We search 15 films with (001) faces for a band gap of 3.414 eV, within 0.200 eV, and calculate the band gap for one candidate at a time with HSE06 in the unnamed code.

From earlier calculations, I already know the mean nearest-neighbour distance of every candidate:

| candidate | crystal structure | film | mean nearest-neighbour distance (Å) |
|---|---|---|---|
| ZnMoO4(001) | P2/c | 4.9 Å | 1.7766 |
| LaAs2(001) | P2_1/c | 20.3 Å | 2.6658 |
| Ba2CuP2O8(001) | C2/m | 13.2 Å | 1.7317 |
| SrGeF6(001) | Fm-3m | 12.6 Å | 1.8673 |
| Ag2SO3(001) | P2_1/c | 14.1 Å | 1.7737 |
| Sr3SiO(001) | Pnma | 14.1 Å | 2.6402 |
| Sr5TeSe4(001) | I4/m | 12.6 Å | 3.1132 |
| Mg4VO5(001) | I4/m | 8.5 Å | 2.0868 |
| Nb2Cu3O8(001) | P-1 | 11.5 Å | 1.8743 |
| Bi2SO2(001) | Pnnm | 5.7 Å | 2.2345 |
| TaGaO4(001) | P2/c | 9.9 Å | 1.8894 |
| ZnGeO3(001) | Pnma | 5.0 Å | 1.8476 |
| BaMoO4(001) | I4_1/a | 9.5 Å | 1.9200 |
| Ba2SrS3(001) | Immm | 13.2 Å | 3.0327 |
| Ca2PN3(001) | Cmce | 11.2 Å | 1.8763 |

Earlier results for films with (001) faces show that those with a larger mean nearest-neighbour distance mostly have a smaller band gap. I use this to guide the choice.

We begin the search with Nb2Cu3O8(001). Its band gap comes out as 3.007 eV. Since the last value is too low, the next candidate is ZnMoO4(001), with a smaller mean nearest-neighbour distance of 1.7766 Å. We obtain 4.938 eV. A straight line through the last two results places the target at a mean nearest-neighbour distance of about 1.8537 Å. Of the remaining candidates, ZnGeO3(001) comes closest (1.8476 Å), and it gives 3.256 eV. The result falls within the tolerance, so this is the crystal the search is after.